Our aim was to tune the pressure until the c-axis lattice thermal conductivity at 300 K of Al2O3 (R-3c) came within 0.4 W/(m K) of 43.7 W/(m K). All runs were done in Quantum ESPRESSO 7.5 with PBEsol. Only the settings 0, 2, 4 and 6 GPa were possible for the runs.

The run at 0 GPa comes out at 35.4 W/(m K).

The value from the first run, at the extreme setting, was too low. With only one direction left to go, we moved on to 2 GPa. This run gave 38.1 W/(m K).

A linear estimate based on the last two runs gives about 6.1 GPa. We ran 6 GPa, as close to that as possible, and obtained 43.7 W/(m K).

That is within the tolerance, so the search stops here.